The task is to find the biaxial strain in the (001) plane at which Si (C2/m) has a maximum zone-centre phonon frequency without LO shift of 518.53 cm⁻¹, within 0.50 cm⁻¹. For this, calculations are made with PBE in the unnamed plane-wave code. The choice of settings is limited, since a run can be set up only at -0.8, 0, +0.8 and +1.6 %.

A value of 521.88 cm⁻¹ is found in the first run, which is made at +0.8 %. Here the result lies too high. To find out which way to go, a second run is needed, and it is made at −0.8 %. A value of 528.95 cm⁻¹ is obtained.

The next setting is found with a straight line through the last two runs, which meets the target at about +1.56 %. At +1.6 %, the nearest setting available, a value of 518.29 cm⁻¹ is obtained. This is within the tolerance, so the search is complete.